Target: a Fermi velocity of 3.02 ×10⁵ m/s within 0.01 ×10⁵ m/s for Fe2CoNi (P4/mmm). Variable: strain along [100] under uniaxial stress. Calculations: PBEsol, the unnamed code. The admissible settings are -2.25, -1.5, -0.75 and 0 %, and no others.

Run 1 (-2.25 %): 2.92 ×10⁵ m/s. Since the first run already sat at an end of the range and came out too low, every remaining candidate lies on one side of it. Next: -0.75 %. Result: 3.03 ×10⁵ m/s. The result lies within the tolerance around the target 3.02 ×10⁵ m/s. The search stops after two runs. For exactly 3.02 ×10⁵ m/s, interpolation between runs points to about -0.886 %.